Locating the biaxial strain in the (001) plane at which BaSrZrTiO6 (Pmm2) reached the desired volume per atom

In this section, the biaxial strain in the (001) plane was sought at which the volume per atom of BaSrZrTiO6 (Pmm2) reached 14.6 Å³ to within 0.1 Å³. The runs were made with MACE-MPA-0 in MACE. Only the settings 0, +1.5, +3 and +4.5 % were open to calculation.

Starting at 0 %, the calculation gave 14.1 Å³. Because stretching a crystal usually gives it more volume, and the value up to this point was too low, +3 % was taken as the next setting. It yielded 14.7 Å³. The result was therefore close enough to the target of 14.6 Å³, and no further runs were made. Interpolating between the runs, exactly 14.6 Å³ would have been reached at about +2.50 %.